## Search for the pressure that gives YNi (Pnma) a target volume per atom

At which pressure does YNi (Pnma) have a volume per atom of 18.2 Å³? A deviation of up to 0.1 Å³ is accepted. The search uses PBEsol calculations run in SIESTA 5.4.2. Calculations can be performed at 0, 2.5, 5 and 10 GPa and at no other setting.

At 0 GPa, the first run gives 19.3 Å³.

The last result was too high. It follows from physics that pressure lowers the volume per atom. The search accordingly proceeds to 2.5 GPa. The run gives 18.7 Å³.

The last two results define a straight line. It meets the target near 4.6 GPa. The next run is at 5 GPa, the nearest available setting, and gives 18.3 Å³.

This lies within the tolerance. The search ends after three runs.